Calculations with revPBE+D3(BJ) in CP2K 2026.2 were used to find the biaxial strain in the (0001) plane at which the minimum direct gap of Se (P3_121) came to 0.615 eV, to within 0.020 eV. Runs were available for -1.2, 0, +1.2 and +2.4 %, and only for these.

The first run, at 0 %, gave 0.364 eV.

Too low so far. The direction could not be told from one run, so a run at +1.2 % was added, which gave 0.489 eV.

A linear estimate from the last two runs put the target at about +2.4 %. The run was made at +2.4 %, the closest setting available, and gave 0.614 eV.

Since this met the target within the tolerance, the search was complete after three runs.